Selecting a crystal from sheets that contain selenium by its electron affinity

The aim is to find, among 10 sheets that contain selenium, a crystal with an electron affinity of 4.6 eV, accepted within 0.1 eV. Each candidate is calculated separately with r2SCAN+D3(BJ), using VASP.

Earlier calculations provide the band gap for every candidate, as shown in the following table.

```
candidate           form  band gap (eV)
ZrHf2TiSe8      2 layers            0.5
Bi2Te2Se        3 layers            0.7
W2MoSe2S4   single layer            1.8
PtSe2       single layer            1.6
Hf2TeSe2S       2 layers            0.4
As2Se3      single layer            0.9
TiSn2Se6        2 layers            0.3
ZrHf2Se2S4  single layer            1.2
ZrHfSe3S    single layer            0.9
PtSnSe2S2       3 layers            1.2
```

In earlier results for sheets that contain selenium, the electron affinity mostly falls as the band gap rises, so that a larger band gap goes with a smaller electron affinity. The candidates are chosen accordingly. Starting with As2Se3, the calculated electron affinity is 4.3 eV. The last result falls short of the target, so ZrHf2TiSe8 is calculated next, with a smaller band gap of 0.5 eV. It gives 5.3 eV. Since the value is too high, a candidate with a larger band gap is chosen next. This is Bi2Te2Se, whose band gap is 0.7 eV, and its result is 4.6 eV. The search is complete after three runs, because this crystal matches the target within the tolerance.